### Searching nitrogen vacancies in crystals that contain nitrogen for a given defect formation energy

The question is which of 12 nitrogen vacancies in crystals that contain nitrogen has a defect formation energy of 1.7 eV, within 0.2 eV. The defect formation energy is calculated for one candidate at a time with r2SCAN+D3(BJ) in the unnamed plane-wave code.

From earlier calculations, the outward shift of the neighbours of each candidate is already known:

| candidate | crystal structure | defect | mean outward shift of neighbours (Å) |
|---|---|---|---|
| Ta2CN | P3m1 | N vacancy, cell of 35 atoms | -0.09 |
| AgCNO | Cmcm | N vacancy, cell of 31 atoms | -0.62 |
| GaIn3N4 | R3m | N vacancy (site 1 of 4), cell of 31 atoms | -0.07 |
| Al4Ga2P3N3 | P3m1 | N vacancy (site 1 of 3), cell of 47 atoms | -0.02 |
| TaNb3VN5 | P3m1 | N vacancy (site 4 of 5), cell of 39 atoms | 0.01 |
| ZrTi2N3 | I4/mmm | N vacancy (next to 2 Ti and 4 Zr), cell of 29 atoms | 0.02 |
| Ti3CN2 | P-3m1 | N vacancy, cell of 23 atoms | 0.06 |
| NbMoN2 | P-6m2 | N vacancy, cell of 47 atoms | -0.06 |
| AlBN2 | Pmc2_1 | N vacancy (next to 2 Al and 2 B), cell of 63 atoms | 0.01 |
| WN | wurtzite | N vacancy, cell of 35 atoms | -0.11 |
| ZrHf2N4 | Cmcm | N vacancy (next to 3 Hf and 2 Zr), cell of 41 atoms | 0.08 |
| AlB2PN2 | Cm | N vacancy (next to 2 B), cell of 35 atoms | 0.18 |

Earlier results show that, for nitrogen vacancies in crystals that contain nitrogen, those with a larger outward shift of the neighbours mostly have a higher defect formation energy. The choice of candidates follows this.

Starting with the N vacancy in AlB2PN2, the calculated defect formation energy is 3.4 eV.

The value is above the target. A crystal with a smaller outward shift of the neighbours is needed, so I took the N vacancy in Al4Ga2P3N3 (outward shift of the neighbours of -0.02 Å), and it gives 4.4 eV.

Against the trend, the N vacancy in Al4Ga2P3N3 ends up further from the target. That means the outward shift of the neighbours does not account for everything. Since the result is too high, I moved to a crystal with a smaller outward shift of the neighbours, namely the N vacancy in Ta2CN (-0.09 Å), which gives 2.0 eV.

A linear estimate based on the last two results points to an outward shift of the neighbours of around -0.10 Å. I took the N vacancy in WN, whose outward shift of the neighbours of -0.11 Å is closest, and got 1.7 eV.

With this result the crystal counts as a match for 1.7 eV, and no further candidates need to be checked.